Worked exercise: setting the lattice parameter c of ZrHf2TiN4 (Cmmm) through the share of N replaced by O

For ZrHf2TiN4 (Cmmm), the question was which share of N replaced by O would bring the lattice parameter c to 3.1472 Å, within 0.0005 Å. Runs with PBEsol in VASP 6.6.1 were made to settle it. Only 0, 6.25, 12.5 and 25 % were open to calculation, so the answer had to be chosen from among these values.

The first run, at 6.25 %, gave 3.1455 Å.
The value was too low. Since one run could not tell us the direction, we tried 12.5 % next and obtained 3.1424 Å.
According to a straight line through the two latest points, the target lay near 2.8 %. A run at 0 %, as close to this as possible, gave 3.1473 Å.
The result was close enough to 3.1472 Å, within the tolerance, and the search stopped here.